Goal: find the pressure at which Ir (fcc) has an elastic constant C11 of 734.8 GPa, give or take 3.0 GPa. Method: PET-OMAD-S in UPET. The settings we could run are 0, 4, 8 and 12 GPa. Nothing in between was computed.

At 0 GPa the result is 675.3 GPa. First run: an extreme setting, and the value is too low. There is nothing further out in that direction, so the search moves the other way. 8 GPa gives 726.7 GPa. The value is closer but not there yet, so 12 GPa is next. It gives 734.9 GPa. Close enough to the target of 734.8 GPa. Done after three runs. If one wanted exactly 734.8 GPa, interpolation points to about 11.95 GPa.